Calculations with PBEsol in VASP are used to find which of 10 crystals of space group C2/m has a band gap of 1.6 eV to within 0.1 eV, treating one candidate at a time.

The following table gives, for each candidate, the formation energy taken from earlier calculations.

| candidate | formation energy (eV/atom) |
|---|---|
| Mg3ZnW4N8 | -0.92 |
| PtSnTe4 | -0.25 |
| Sc2Al3GaN6 | -1.36 |
| Co3Ni2 | 0.00 |
| Mn3Ni8Pt | -0.12 |
| Bi4INO4 | -0.74 |
| CoAu2Rh | 0.27 |
| Y4SiO8 | -3.33 |
| MnSbS2Br | -0.53 |
| La8TeSe2SO8 | -3.13 |

Earlier results show a trend for crystals of space group C2/m: those with a higher formation energy mostly have a smaller band gap. Candidates are chosen with this in mind.

The search starts with Mn3Ni8Pt, for which the calculation gives 0.0 eV. This is below the target, so a crystal with a lower formation energy is taken next. The choice is Sc2Al3GaN6, whose formation energy is -1.36 eV/atom, and it gives 1.6 eV. This crystal is therefore the one sought, and the search ends here.